We searched 14 crystals that contain palladium for one with a mean nearest-neighbour distance of 2.491 Å (within 0.020 Å). Candidates were calculated one after another with HSE06 in the unnamed code. We used the known mean atomic mass of the candidates, listed here.

<table>
<tr><th>candidate</th><th>structure</th><th>mean atomic mass (u)</th></tr>
<tr><td>Cu3Pd</td><td>I4/mmm</td><td>74.3</td></tr>
<tr><td>Ni2Pd2SiGe</td><td>P4mm</td><td>71.8</td></tr>
<tr><td>AlPd</td><td>CsCl type</td><td>66.7</td></tr>
<tr><td>In4CoPd</td><td>P4/mmm</td><td>104.1</td></tr>
<tr><td>PdRuO2</td><td>R-3m</td><td>59.9</td></tr>
<tr><td>Fe2PdPt5</td><td>I4/mmm</td><td>149.2</td></tr>
<tr><td>GaPd5P</td><td>P4/mmm</td><td>90.4</td></tr>
<tr><td>Ni5Cu4Pd3Sn4</td><td>Pmmm</td><td>83.9</td></tr>
<tr><td>NiPdSi4</td><td>P4/mmm</td><td>46.2</td></tr>
<tr><td>CuPd2</td><td>I4/mmm</td><td>92.1</td></tr>
<tr><td>Pd3Se2</td><td>R32</td><td>95.4</td></tr>
<tr><td>PdSi2</td><td>fluorite</td><td>54.2</td></tr>
<tr><td>AlCuPd2</td><td>Pmma</td><td>75.8</td></tr>
<tr><td>AuPdSn4</td><td>P4/mmm</td><td>129.7</td></tr>
</table>

Earlier results for crystals that contain palladium showed that those with a higher mean atomic mass mostly have a larger mean nearest-neighbour distance. This guided the choice of candidates.

First calculated was AlPd, with a mean nearest-neighbour distance of 2.643 Å.

Since the result was too high, we chose PdSi2, with a lower mean atomic mass (54.2 u). Its result was 2.490 Å.

That matched the target of 2.491 Å, and no further crystals were checked.